Searching crystals of space group P3m1 that contain nitrogen for a wanted band gap

Among 12 crystals of space group P3m1 that contain nitrogen, we are looking for one whose band gap is 2.22 eV, to within 0.10 eV. Each candidate is calculated in turn with HSE06 in VASP. For each candidate, the volume per atom is already known from earlier calculations. The values are collected in the following table.

<table>
<tr><th>candidate</th><th>volume per atom (Å³)</th></tr>
<tr><td>ScAl3N4</td><td>11.3</td></tr>
<tr><td>GaBN2</td><td>8.5</td></tr>
<tr><td>GaAl3N4</td><td>10.6</td></tr>
<tr><td>AlSiCN</td><td>10.3</td></tr>
<tr><td>ScBN2</td><td>10.1</td></tr>
<tr><td>InAlN2</td><td>12.9</td></tr>
<tr><td>AlGa2N3</td><td>11.0</td></tr>
<tr><td>Al2PN</td><td>14.9</td></tr>
<tr><td>Al3InN4</td><td>11.6</td></tr>
<tr><td>Al5InN6</td><td>11.2</td></tr>
<tr><td>InSiCN</td><td>12.5</td></tr>
<tr><td>AlBPN</td><td>11.4</td></tr>
</table>

Earlier results show that, for crystals of space group P3m1 that contain nitrogen, the band gap is mostly smaller where the volume per atom is larger. This is the rule we use to pick candidates.

Starting with Al5InN6, we find a band gap of 2.71 eV. We are too high, which points to a crystal with a larger volume per atom. With 11.6 Å³, Al3InN4 fits, and it gives 2.67 eV. The result is above the target. We therefore move to a larger volume per atom and try InSiCN (12.5 Å³), which gives 2.72 eV. Here the rule of thumb did not hold, since InSiCN moved the result away from the target. The volume per atom is only part of the picture, and the search continues. We are too high, which points to a crystal with a larger volume per atom. With 12.9 Å³, InAlN2 fits, and it gives 2.17 eV. This is the crystal that meets the target, found after four runs.